Using PET-MAD-S 1.6 in UPET, we calculate the longitudinal speed of sound of 11 crystals that contain sulfur one at a time until one reaches 5.241 km/s, within 0.090 km/s.

The following table gives the volume per atom of every candidate, as found in earlier calculations.

```
candidate     structure  volume per atom (Å³)
Cd7Te5SeS            Cm                  32.7
MgZnHg6Se2S6         Cm                  25.7
CdHg4Se4S          Imm2                  28.9
Cd10Te8SeS           Pm                  33.5
Cu4TeSeS2          P3m1                  19.6
Ag2SbPS6             Cm                  23.7
Cu2HgSiSe3S          Cm                  21.7
GaInS3              R-3                  20.1
Cu3AsS4           I-42m                  18.2
CdHgSeS          P222_1                  27.5
Ba3SeS2           P-6m2                  34.1
```

Within crystals that contain sulfur, those with a larger volume per atom have in earlier results mostly shown a lower longitudinal speed of sound, so the volume per atom serves as a guide when choosing among the candidates.

For the first candidate, MgZnHg6Se2S6, the calculation gives 3.329 km/s.

That is too low, so the next candidate should have a smaller volume per atom: Cu4TeSeS2, with 19.6 Å³, which gives 4.239 km/s.

The result is too low, so we pick Cu3AsS4, which has a smaller volume per atom of 18.2 Å³. Its calculation gives 5.227 km/s.

The search is thus finished after three runs, since this crystal is the one we set out to find.